The aim was to identify, among 14 crystals that contain sulfur, a crystal whose maximum zone-centre phonon frequency without LO shift is 406 cm⁻¹ to within 10 cm⁻¹, with each candidate calculated in turn by PET-MAD-S 1.6 in UPET 0.3.1.

Earlier calculations provide the mean nearest-neighbour distance for every candidate, as summarized below.

| candidate | structure | mean nearest-neighbour distance (Å) |
|---|---|---|
| Ti3SeS2 | Cm | 2.48 |
| ScAs2S4I | P4/mmm | 2.54 |
| AlGaS3 | Cc | 2.23 |
| Mg2HgTe2S | P3m1 | 2.67 |
| GaAg2BS4 | I-4 | 2.14 |
| WSnTe2S2 | Imm2 | 2.57 |
| AlGaCu2SeS3 | P1 | 2.29 |
| IrAsS | Pmn2_1 | 2.38 |
| HfSO | P2_13 | 2.24 |
| LiSbS2 | R3m | 2.43 |
| Cu3SbS4 | I-42m | 2.31 |
| GeSn2S3 | P-3m1 | 2.83 |
| BaSO4 | Cmcm | 1.69 |
| BePb4Se4S | I4mm | 2.59 |

Earlier results for crystals that contain sulfur show that those with a larger mean nearest-neighbour distance mostly have a lower maximum zone-centre phonon frequency without LO shift. This guides the choice among the candidates.

A first calculation for IrAsS gives 362 cm⁻¹. The value lies below the target, and the next candidate, Cu3SbS4, has a smaller mean nearest-neighbour distance of 2.31 Å. It yields 317 cm⁻¹. Contrary to the rule of thumb, the result for Cu3SbS4 moved away from the target, which shows that the mean nearest-neighbour distance alone does not determine the outcome. With the result below the target, we turned to AlGaS3, whose mean nearest-neighbour distance of 2.23 Å is smaller, and found 496 cm⁻¹. On a linear estimate from the two most recent results, the target corresponds to a mean nearest-neighbour distance near 2.27 Å. The closest remaining candidate is AlGaCu2SeS3, at 2.29 Å. Its result is 416 cm⁻¹. As this value agrees with 406 cm⁻¹ within the tolerance, this is the crystal sought, and the search ends here.